At what biaxial strain in the (010) plane does the density of Ta2W3C2N3 (Amm2) reach 15.96 g/cm³, within 0.05 g/cm³? Calculations with PBEsol in VASP answer this. Calculations can be done for -4.5, -3, -1.5 and 0 % and for no other setting.

The first run, at 0 %, gives 15.61 g/cm³.

So far the result is too low. We know that stretching a crystal usually lowers its density. That points to -3 %, which gives 16.28 g/cm³.

By a linear estimate, the target lies at about -1.6 %. The closest available setting is -1.5 %, and it gives 15.95 g/cm³.

Close enough to the target of 15.96 g/cm³. The search ends after three runs.